Determination of the pressure at which Ga3Sb2P (P3m1) attains a specified volume per atom

Calculations with PBE in Quantum ESPRESSO are used to establish the pressure that gives Ga3Sb2P (P3m1) a volume per atom of 26.08 Å³, to within 0.09 Å³. No settings other than 0, 1.5, 3 and 4.5 GPa are available for runs.

The search is begun at 0 GPa, where 26.78 Å³ is found. The current value being too high, the next setting is taken on the side indicated by the fact that pressure lowers the volume per atom. At 3 GPa, 25.43 Å³ is found. The last two runs, joined by a straight line, put the target at roughly 1.6 GPa. The run is made at 1.5 GPa, the nearest available setting, and gives 26.07 Å³. Agreement with the target within the tolerance is reached, and the search is closed, three runs having been made.